# Selecting among crystals of space group R-3 that contain oxygen by minimum direct gap

Calculations with r2SCAN in the unnamed code are run on one candidate at a time to find which of 8 crystals of space group R-3 that contain oxygen has a minimum direct gap of 5.657 eV, within 0.100 eV.

The table below shows the formation energy of every candidate, as known from earlier calculations.

| candidate | formation energy (eV/atom) |
|---|---|
| ScAlO3 | −3.52 |
| TeSeO6 | −0.55 |
| MgZrO3 | −3.37 |
| TaAg2AsO6 | −1.51 |
| MgTiO3 | −3.24 |
| MgHfO3 | −3.41 |
| Ba2LaSbO6 | −2.86 |
| ZrZnO3 | −2.78 |

For crystals of space group R-3 that contain oxygen, earlier results show that the formation energy and the minimum direct gap mostly move in opposite directions, with a higher formation energy usually meaning a smaller minimum direct gap. This pattern guided which candidates were tried. Calculating MgTiO3 first yields a minimum direct gap of 4.074 eV. Being below the target, this calls for a lower formation energy. The next candidate is therefore MgHfO3, whose formation energy of −3.41 eV/atom leads to 5.643 eV. That result matches the target of 5.657 eV, so this crystal is the one that was sought.